Locating a prescribed effective electron mass among crystals of space group Cm that contain oxygen

The task is to identify, among 15 crystals of space group Cm that contain oxygen, one with an effective electron mass of 0.20 mₑ within 0.05 mₑ. Calculations with r2SCAN in the unnamed code are carried out for one candidate at a time.

The band gap of each candidate is known from earlier calculations and is listed below.

```
candidate,band gap (eV)
Al2Cd3SnO8,1.398
Y2SiGeO7,5.148
In2SiGeO7,3.195
Gd3GaO6,2.972
TaVMoO8,1.390
LuY3O6,4.706
La5YO9,4.272
YAlGa2O6,3.695
Zn2AlAgS3O,1.589
Al2SiGeO7,4.550
La3LuO6,4.293
In4Te5O,1.028
Mg2SiGeSn2O10,2.804
Mg3Al2SnO8,3.665
LaScTa2O8,3.895
```

The choice among the candidates draws on earlier results for crystals of space group Cm that contain oxygen, in which those with a larger band gap mostly also have a larger effective electron mass.

The first candidate is La3LuO6, whose effective electron mass comes out as 1.63 mₑ.

The result lies above the target. Accordingly, In4Te5O was selected, whose band gap of 1.028 eV is smaller. Its calculation yielded 0.19 mₑ.

This identifies the crystal sought, and no further candidates need to be examined.